Search among 13 crystals of four elements for one with a maximum zone-centre phonon frequency without LO shift of 335 cm⁻¹, with a tolerance of 20 cm⁻¹. The maximum zone-centre phonon frequency without LO shift of each candidate is calculated in turn, with r2SCAN+D3(BJ) in the unnamed code.

Previous calculations give these mean nearest-neighbour distances for the candidates.

```
candidate          mean nearest-neighbour distance (Å)
ZrTiSe2S2 (P3m1)                                 2.535
ScPSe2S2 (C2)                                    2.171
Ba2TiSiO6 (Fm-3m)                                2.048
GaInSeS2 (Cmc2_1)                                2.352
Zn2SiGeSe6 (R3)                                  2.398
Sb4Te4SeS (P2/m)                                 2.952
AlInCu2O4 (P-3m1)                                1.891
GaInCu2O4 (P-3m1)                                1.897
MgZnH4O4 (C2/m)                                  1.186
NaScZn4N4 (P2/m)                                 2.062
Sr2CaMoO6 (I4/m)                                 2.079
CuAu2PS4 (I-4)                                   2.207
TiCd2SiO6 (Fm-3m)                                1.950
```

Previous data on crystals of four elements link a larger mean nearest-neighbour distance to a lower maximum zone-centre phonon frequency without LO shift in most cases, and that steers which candidate comes next.

1. Starting with GaInCu2O4, the result is 749 cm⁻¹.
2. Too high. Next is Sr2CaMoO6, which has a larger mean nearest-neighbour distance (2.079 Å), giving 815 cm⁻¹.
3. So the rule of thumb fails for Sr2CaMoO6, whose result moved away from the target. Other factors besides mean nearest-neighbour distance are at work, and the search continues. With the value too high, GaInSeS2 comes next for its larger mean nearest-neighbour distance of 2.352 Å, and it gives 387 cm⁻¹.
4. The linear estimate from the last two results is a mean nearest-neighbour distance of about 2.385 Å. Of the crystals left, Zn2SiGeSe6, at 2.398 Å, is nearest, and it gives 361 cm⁻¹.
5. Above target, so the next pick is ZrTiSe2S2, whose mean nearest-neighbour distance, 2.535 Å, is larger. Result: 346 cm⁻¹.

That matches the target within tolerance, and the search ends with this crystal.